### How to find the biaxial strain in the (001) plane that gives Ga2InP3 (Imm2) a wanted minimum direct gap

At which biaxial strain in the (001) plane does the minimum direct gap of Ga2InP3 (Imm2) reach 1.866 eV, within 0.010 eV? We answer this with calculations using MS2 in GPAW. The structures used here were relaxed beforehand with PBEsol, another method. Runs are available at -2, -1, 0, +1 and +2 % and at no other settings.

The first run, at 0 %, gives 1.825 eV. Since the value is too low and one run gives no direction, we probe at -1 %. This gives 1.861 eV. This result is close enough to the target, so the search stops after two runs.